Target: a minimum direct gap of 4.708 eV, within 0.300 eV, among 13 crystals of two elements. Each candidate is calculated with HSEsol in the unnamed code, one after the other. The crystal structures were relaxed beforehand with a different method, PBE. For all candidates, the mean atomic mass is known beforehand:

```json
[
  {"candidate": "SnO2 (C222_1)", "mean atomic mass (u)": 50.24},
  {"candidate": "SiO2 (C222_1)", "mean atomic mass (u)": 20.03},
  {"candidate": "SiGe (R-3m)", "mean atomic mass (u)": 50.36},
  {"candidate": "SnO2 (rutile)", "mean atomic mass (u)": 50.24},
  {"candidate": "SiGe3 (P2/m)", "mean atomic mass (u)": 61.49},
  {"candidate": "SiGe (zinc blende)", "mean atomic mass (u)": 50.36},
  {"candidate": "Ta2O5 (Pmmn)", "mean atomic mass (u)": 63.13},
  {"candidate": "GeO2 (C222_1)", "mean atomic mass (u)": 34.88},
  {"candidate": "CO2 (C222_1)", "mean atomic mass (u)": 14.67},
  {"candidate": "WO3 (ReO3 type)", "mean atomic mass (u)": 57.96},
  {"candidate": "NbN (I4_1md)", "mean atomic mass (u)": 53.46},
  {"candidate": "TiO2 (C222_1)", "mean atomic mass (u)": 26.62},
  {"candidate": "Si3Sn (R3m)", "mean atomic mass (u)": 50.74}
]
```

The choice of candidate follows a trend from earlier results for crystals of two elements: where the mean atomic mass is higher, the minimum direct gap is mostly smaller.

1. First calculated is Si3Sn. Its minimum direct gap comes out as 0.822 eV.
2. The result lies below the target. Next is TiO2, whose mean atomic mass of 26.62 u is lower, and the calculation gives 4.822 eV.

This crystal is the one that was looked for, and the search ends after two runs.